For LaInAg2 (Heusler), the question was at which biaxial strain in the (110) plane its volume per atom would equal 23.038 Å³, to within 0.050 Å³. Runs with r2SCAN in VASP 6.6.1 were made to answer it. Runs could be performed only at -1.5, 0, +1.5 and +3 %.

The first value obtained, at 0 %, was 23.338 Å³. At this stage the result was too high. It is known that stretching a crystal usually gives it more volume, so the search moved to −1.5 %. There the value was 23.042 Å³. Since this fell within the tolerance, the search stopped after two runs.